Mean nearest-neighbour distance of CoAg (WC type) as a function of strain along [1-100] under uniaxial stress

The aim is to find the strain along [1-100] under uniaxial stress at which CoAg (WC type) has a mean nearest-neighbour distance of 2.668 Å, within 0.002 Å. The mean nearest-neighbour distance is calculated with EAM in LAMMPS 22 Jul 2025. Calculations are available only at -3.6, -2.4, -1.2 and 0 %.

The search begins at 0 %, with a result of 2.719 Å. It is known that stretching a crystal usually moves its atoms apart. With the value so far too high, the search moves to -1.2 %, which yields 2.707 Å. The last step went in the right direction but not far enough, so the next run is at -3.6 %. It gives 2.669 Å. With this result inside the tolerance, the search is complete after three runs.